Candidates: 12 crystals that contain gallium. Wanted: a volume per atom of 13.2 Å³, allowing 0.7 Å³. Each is calculated in turn with r2SCAN in VASP.

Before starting, the mean atomic mass of each crystal is available, as follows.

| candidate | structure | mean atomic mass (u) |
|---|---|---|
| AlGa2InSb4 | Cm | 96 |
| Ga4PN3 | Pm | 44 |
| MgZn2GaInO6 | Pm | 40 |
| Al2Ga3InN6 | Pm | 38 |
| Al2GaIn3N6 | Cm | 46 |
| AlGa5As6 | P3m1 | 69 |
| GaAsTeS2 | Imm2 | 67 |
| YGaN2 | P3m1 | 47 |
| Al2Ga2InSb5 | Cm | 92 |
| AlGaAg2Te4 | Pc | 103 |
| GaInTeSe | Ima2 | 98 |
| Al2GaIn3Sb4As2 | C2 | 92 |

In earlier results for crystals that contain gallium, a larger volume per atom was mostly found together with a higher mean atomic mass. This steers the choice.

First candidate: AlGaAg2Te4, volume per atom 30.7 Å³. The value is too high, so the next pick has a lower mean atomic mass. Al2GaIn3N6, with 46 u, gives 13.0 Å³. This crystal meets the target of 13.2 Å³. Search ended after two runs.